**Finding the biaxial strain in the (001) plane that gives Fe2Ni (I4/mmm) a set mean nearest-neighbour distance**

We sought the biaxial strain in the (001) plane at which the mean nearest-neighbour distance of Fe2Ni (I4/mmm) reached 2.450 Å to within 0.004 Å, using PBE calculations in VASP. The available runs covered -1.6, -0.8, 0, +0.8 and +1.6 % and no other settings.

We started at -0.8 %, which gave 2.469 Å.

So far the value had been too high. As stretching a crystal usually moves its atoms apart, the search continued at -1.6 %, where the result was 2.449 Å.

The value was within the tolerance, which ended the search.

Interpolated between the runs, 2.450 Å itself corresponded to about -1.560 %.